At which biaxial strain in the (0001) plane does the maximum zone-centre phonon frequency without LO shift of MgZn3O4 (P3m1) reach 609 cm⁻¹, within 2 cm⁻¹? PBEsol calculations in VASP 6.6.1 are used to find out. Calculations are available only at -2, -1, 0, +1 and +2 %.

We start at 0 % and obtain 586 cm⁻¹. With the value too low and only one point so far, the next calculation is placed at -1 %, which yields 597 cm⁻¹. The last two runs, joined by a straight line, point to about -2.1 %. At -2 %, the nearest setting available, the result is 609 cm⁻¹. With 609 cm⁻¹ at -2 %, the target of 609 cm⁻¹ is reached in three runs.